At what biaxial strain in its plane does Ga5InTe5Se (single layer) reach a band gap of 1.26 eV, within 0.01 eV? To find out, I run calculations with PBE in GPAW 26.7.0. For reference, the settings that can be run are 0, +0.75, +1.5 and +2.25 %. Values in between cannot be computed directly.

First run: at 0 %, the value is 1.30 eV. The value from the first run, taken at an end of the range, was too high. The settings left to try all lie on the same side of it. Of these, +0.75 % is next, with a result of 1.26 eV. The result is within the tolerance, so no further runs are needed. The search took two runs in total.